Among 14 crystals that contain palladium, the one with a bulk modulus of 79.55 GPa, within 4.00 GPa, is sought. The bulk modulus is calculated for one candidate at a time with SevenNet-0 in SevenNet.

For each candidate, the volume per atom has been obtained in earlier calculations. These values are collected in the table below.

```
candidate       structure  volume per atom (Å³)
PdPt3Ge4               Pm                  16.8
Cd2Pd              I4/mcm                  20.3
Ni2PdPt              C2/m                  13.5
MnNi2Pd            I4/mmm                  12.9
CoNi2PdSi2Ge2          Pm                  13.5
FePdSnPb3              C2                  23.0
In2Pd3Bi2            C2/m                  22.6
Pd6Si2Ge              P-6                  14.9
Co5Pd3               Amm2                  12.9
FeCoPd4                Cm                  14.2
Pd4SeS7                R3                  17.6
Pd3Pt          Cu3Au type                  15.5
Mn2PdPt              Pmmm                  15.2
Pd2SiGe            Pmn2_1                  15.7
```

Earlier results for crystals that contain palladium show that those with a larger volume per atom mostly have a lower bulk modulus. This was used to guide the choice of candidates.

The first candidate is Mn2PdPt, for which a bulk modulus of 168.94 GPa is obtained. This result is too high, so a crystal with a larger volume per atom is taken next: In2Pd3Bi2, with a volume per atom of 22.6 Å³. It gives 79.21 GPa. This crystal is thus the one sought, and no further candidates were calculated. In total, two runs were made.